The following question is considered: which of 12 crystals of space group P4/mmm that contain ruthenium has a Grüneisen parameter of 2.46, within 0.04? The Grüneisen parameter is obtained with PBEsol in VASP 6.6.1, one candidate after another. Earlier calculations provide the shear modulus for every candidate. These values are collected in the following table.

```
candidate	shear modulus (GPa)
Al2NiRu	109
Ti2BeRu	87
TiAlRu2	105
Sc2CuRu	56
Al3Cu2Ru	86
PdRu	128
ScZrRu2	82
Ga2CoRu	98
PtRu	169
NiRu	132
RuOsSi2	129
Co2RuSi3	82
```

In earlier results for crystals of space group P4/mmm that contain ruthenium, the Grüneisen parameter mostly rises with the shear modulus, a higher shear modulus going with a larger Grüneisen parameter. This trend guides the selection. For the first candidate, Sc2CuRu, the calculation gives 1.65. The value is too low. The next candidate is therefore NiRu, whose shear modulus is higher, at 132 GPa, and for which 2.21 is obtained. From a straight line through the two most recent results, a shear modulus of about 166 GPa is expected to meet the target. The next candidate is PtRu, whose shear modulus of 169 GPa comes closest, and the result is 2.54. For a target of 2.46, the results and the rule of the search point to a shear modulus between 132 GPa and 169 GPa. None of the candidates not yet computed has a shear modulus in this range, and the search was therefore concluded after three runs. The closest result was that of PtRu, at 2.54.